Goal: an entropy at 298 K of 30.55 J/(K·mol of atoms) for NaCl (rock salt), within 0.30 J/(K·mol of atoms), by adjusting the pressure. Calculations: PBEsol, Quantum ESPRESSO 7.5. The only settings available for runs are 0, 2, 4 and 6 GPa.

I began with 0 GPa and got 36.05 J/(K·mol of atoms). The next run uses 4 GPa and gives 31.75 J/(K·mol of atoms). I chose it because the first run, made at the extreme setting, gave a result that was too high, so only settings on one side were left. Drawing a straight line through the last two results puts the target near 5.1 GPa. So next is 6 GPa, giving 30.36 J/(K·mol of atoms). The target of 30.55 J/(K·mol of atoms) is met within the tolerance, and the search stops.

The table below lists every run from this page in the order they were done.

```
pressure (GPa),entropy at 298 K (J/(K·mol of atoms))
0,36.05
4,31.75
6,30.36
```